The goal was to identify which of 11 crystals of space group R3 that contain oxygen has a band gap of 2.004 eV to within 0.100 eV. For this purpose, the band gap was calculated with vdW-DF-C09 in SIESTA 5.4.2, one candidate after another. All calculations were performed on structures that had previously been relaxed with PBEsol.

The table below gives the known mean atomic mass for every candidate.

| candidate | mean atomic mass (u) |
|---|---|
| AlCoBi2O6 | 60.0 |
| MgTi2NiO6 | 27.5 |
| ZnCuSn2O6 | 46.2 |
| ZnGeSn2O6 | 47.1 |
| FeRuSb2O6 | 49.6 |
| NaLiNb2O6 | 31.2 |
| Mg2GeSnO6 | 33.6 |
| MgZnSn2O6 | 42.3 |
| Ti2FeRuO6 | 34.9 |
| FeRuBi2O6 | 67.1 |
| ZnCdSn2O6 | 51.1 |

For crystals of space group R3 that contain oxygen, a higher mean atomic mass has mostly been found alongside a smaller band gap in earlier results, which informed the order in which candidates were examined.

For the first candidate, ZnCdSn2O6, we obtain a band gap of 1.196 eV. This is below the target, so we turned to a crystal with a lower mean atomic mass, namely MgZnSn2O6 (42.3 u), which gives 1.961 eV. For MgZnSn2O6, we obtain 1.961 eV, which meets the target, so no further candidates were calculated beyond the two runs already made.